At which share of Y replaced by Lu does the density of YCd (CsCl type) reach 9.682 g/cm³, to within 0.200 g/cm³? Calculations with PBEsol in VASP can answer that. Runs are possible at 0, 33.3, 66.7 and 100 %, and at no other settings.

Starting at 0 %, the calculation gives 6.649 g/cm³.
A shortfall at the very edge of the range tells us where not to look. The search therefore continues on the one remaining side with 33.3 %, which returns 7.760 g/cm³.
A straight line through the last two runs reaches the target at about 91 %. The nearest available setting is 100 %, which gives 10.130 g/cm³.
The runs at 33.3 % and 100 % enclose the target, so the search moves to 66.7 %, between them, where the value is 8.917 g/cm³.
No available setting hits the target. Between the neighbouring settings 66.7 % and 100 %, the results bracket 9.682 g/cm³ without either being close enough. Of the pair, 100 % comes nearest, at 10.130 g/cm³. Drawing a straight line between the two results suggests the target would be met at about 88 %.

Laid out in order, the runs described above look like this.

| share replaced (%) | density (g/cm³) |
|---|---|
| 0 | 6.649 |
| 33.3 | 7.760 |
| 100 | 10.130 |
| 66.7 | 8.917 |